**Finding the pressure that gives GePb5C4 (P3m1) a desired lattice parameter c**

We next determine the pressure that gives GePb5C4 (P3m1) a lattice parameter c of 16.2401 Å, within 0.0100 Å, through a series of r2SCAN calculations in VASP. Runs are available at 0, 1, 2 and 3 GPa and at no other settings.

A first run at 0 GPa returns 16.3862 Å.

The value so far is too high. Since pressure usually shortens the lattice parameters, the next run moved to 1 GPa, which gave 16.3128 Å.

From a straight line through the last pair of results, the target should be reached near 2.0 GPa. The nearest setting available to us is 2 GPa, and it yields 16.2426 Å.

The value 16.2426 Å at 2 GPa is close enough to 16.2401 Å, which completes the search in three runs.